The question addressed by these PBEsol calculations in GPAW 26.7.0 is at which strain along [110] under uniaxial stress the mean nearest-neighbour distance of TeSe (P4/mmm) equals 2.90 Å, within a tolerance of 0.01 Å. Only the settings -2.25, -1.5, -0.75 and 0 % were available for the runs.

Starting from 0 %, the first result is 2.97 Å. At this point the result is too high. It is known that stretching a crystal usually moves its atoms apart. This points the search toward -1.5 %, where the value is 2.92 Å. A linear estimate from the last two results places the target near -2.10 %, so the next run is at -2.25 %, the closest available setting. It yields 2.90 Å. Since this falls within the tolerance, the search is finished.